At which biaxial strain in the (100) plane does the volume per atom of PtW (Pmma) reach 14.882 Å³, within 0.030 Å³? We answer this with r2SCAN calculations in VASP. The calculations can be run at -3, -2, -1 and 0 % and at no other settings.

At -3 %, the calculation gives 14.657 Å³.

The current result is too low, and stretching a crystal usually gives it more volume. The search therefore moves to -2 % and obtains 14.875 Å³. This matches the target of 14.882 Å³ within tolerance. The search stops after two runs.